### Target mean nearest-neighbour distance within a set of crystals of three elements

We look for a crystal among 10 crystals of three elements with a mean nearest-neighbour distance of 2.9155 Å, to within 0.0200 Å. Each run covers one candidate, with PBE in the unnamed code. Each candidate's mean atomic mass is known beforehand:

| candidate | structure | mean atomic mass (u) |
|---|---|---|
| VInO3 | R32 | 42.8 |
| W6MoN7 | Cm | 92.6 |
| WMo2Sn6 | C222 | 120.9 |
| ZrSeS | R3m | 67.4 |
| La4N3F3 | P2/m | 65.5 |
| Al4P2S3 | P-6m2 | 29.6 |
| Cd5TeSe4 | I-4m2 | 100.6 |
| Na2Sn2O5 | P4/mmm | 40.4 |
| ZrTiS4 | P-4m2 | 44.6 |
| TiNbC2 | P4/mmm | 41.2 |

The choice is guided by earlier results for crystals of three elements: there, a higher mean atomic mass mostly means a larger mean nearest-neighbour distance. VInO3 comes first and gives 2.0542 Å. The value falls short, so we choose a higher mean atomic mass. WMo2Sn6, with 120.9 u, gives 2.9150 Å. That matches the target of 2.9155 Å, so this crystal is the one sought. The search ends after two runs.